Finding the pressure that gives HgSO4 (F-43m) a chosen volume per atom

The target is a volume per atom of 24.3 Å³ for HgSO4 (F-43m), with a tolerance of 0.1 Å³. Runs with PET-MAD-S 1.6+D3(BJ) in UPET 0.3.1 are made at different values of the pressure until it is met. Calculations are available only at 0, 2, 4, 6 and 8 GPa.

At 0 GPa, the first calculation gives 24.6 Å³. So far the value is too high. The relevant fact is that pressure lowers the volume per atom. Accordingly, 2 GPa is tried next. Its result is 23.9 Å³. The search ends without a setting inside the tolerance. The target of 24.3 Å³ falls between the results for the adjacent settings 0 GPa and 2 GPa. The better of these is 0 GPa, which gives 24.6 Å³. Interpolating linearly between them gives roughly 0.9 GPa.